Target volume per atom of SnSiO4 (C2): determination of the biaxial strain in the (100) plane

Target: a volume per atom of 19.3 Å³ for SnSiO4 (C2), within 0.1 Å³, set by biaxial strain in the (100) plane. Runs use PBE in VASP 6.6.1. Settings other than -1.5, 0, +1.5 and +3 % are not available.

The first run, at 0 %, gives 18.4 Å³. With the value too low and given that stretching a crystal usually gives it more volume, the next run uses +1.5 %. It gives 18.8 Å³. The last two runs, joined by a straight line, reach the target at about +3.4 %. The run at +3 %, the nearest setting, yields 19.3 Å³. This meets the target within the tolerance, and no further runs are needed.